Which share of Ga replaced by In gives AlGa3SbP3 (Pmm2) a lattice parameter c of 11.31 Å, within 0.03 Å? To find out, we ran PBEsol calculations in VASP 6.6.1 at several settings. Only the settings 0, 16.7, 66.7, 83.3 and 100 % were available for the runs.

A first calculation at 0 % gives a value of 11.21 Å.
The starting setting was at one end of the range, and the value it produced is too low. This leaves only settings on one side to try. We therefore continue with 66.7 %, which yields 11.66 Å.
A straight line through the last two runs reaches the target at about 15 %. The nearest available setting is 16.7 %, which gives 11.30 Å.
The result is close enough to the target of 11.31 Å, and the search stops after three runs.